### Selection by band gap among crystals of space group R3m

Among 10 crystals of space group R3m, one with a band gap of 1.09 eV, within 0.09 eV, is sought. The band gap is calculated for one candidate at a time at the LDA level with Quantum ESPRESSO. All calculations were carried out on structures previously relaxed with r2SCAN. For every candidate, the mean atomic mass is already available and is listed below.

| candidate | mean atomic mass (u) |
|---|---|
| CdHg3Se4 | 129 |
| Al3GaSbAs3 | 62 |
| KNbO3 | 36 |
| Li3TaSe3S | 59 |
| ZnTe | 96 |
| InAlN2 | 42 |
| SiC | 20 |
| KGeI3 | 98 |
| Al4CdAs4S | 55 |
| Cd5Te2SeS2 | 96 |

The choice of candidates is guided by earlier results for crystals of space group R3m, in which those with a higher mean atomic mass mostly show a smaller band gap.

Li3TaSe3S is calculated first and gives 2.65 eV. The result lies above the target, and the next candidate is therefore CdHg3Se4, whose mean atomic mass is higher at 129 u. A value of 0.00 eV is obtained. A straight line through the last two results places the target at a mean atomic mass of about 100 u. Of the remaining candidates, KGeI3 (98 u) lies closest and gives 1.04 eV. This crystal is therefore the one sought, and the search was ended after three runs.